# Search among crystals of the CsCl type for a target maximum atomic spin moment

The aim of this search is a maximum atomic spin moment of 3.8 μB within 0.1 μB among 10 crystals of the CsCl type. The maximum atomic spin moment of each candidate was calculated individually with AM05 in Quantum ESPRESSO. The table below gives the mean nearest-neighbour distance of every candidate, taken from earlier calculations.

| candidate | mean nearest-neighbour distance (Å) |
|---|---|
| TiCo | 2.54 |
| FeCo | 2.42 |
| FeRh | 2.57 |
| VFe | 2.45 |
| MnHg | 2.80 |
| MnZn | 2.54 |
| AlFe | 2.46 |
| CoPt | 2.57 |
| MnAu | 2.71 |
| MnPd | 2.65 |

Among crystals of the CsCl type, a larger mean nearest-neighbour distance has mostly gone with a larger maximum atomic spin moment in earlier results, and I chose candidates accordingly.

1. The first candidate is FeRh, whose maximum atomic spin moment comes out as 3.2 μB.
2. The value is below the target. Moving to a larger mean nearest-neighbour distance, I calculated MnPd, whose mean nearest-neighbour distance is 2.65 Å, and found 3.8 μB.

That is within the tolerance of the target, and I stopped the search at this crystal.